### Finding the pressure that gives B2PN (P-6m2) a chosen volume per atom

The aim is to find the pressure at which B2PN (P-6m2) has a volume per atom of 11.85 Å³, within 0.08 Å³. The runs use r2SCAN+rVV10 in VASP. Runs can be made at 0, 1.5, 3, 4.5 and 6 GPa only.

The first run, at 0 GPa, gives 13.17 Å³. So far the value was too high. The search moved to 3 GPa because pressure lowers the volume per atom. This run gave 12.15 Å³. By a linear estimate, the target lies at about 3.9 GPa. The run is made at 4.5 GPa, the nearest possible setting. It yields 11.82 Å³. This is close enough to the target. The search took three runs in all.